This search uses PW91 in VASP 6.6.1 to find the biaxial strain in the (001) plane at which MgZnO2 (P4/mmm) reaches a minimum direct gap of 2.431 eV within 0.020 eV. Keep in mind that the search is limited to the settings -1.2, 0, +1.2 and +2.4 %, because runs can only be carried out at these.

A first run at 0 % returns 2.660 eV. The result lies above the target, but from a single run the right direction is unknown. A run at +1.2 % gives 2.544 eV.

Drawing a straight line through the last two results, we expect the target near +2.4 %. We take the closest setting we can, +2.4 %, and get 2.431 eV. The value is within the tolerance, which completes the search after three runs.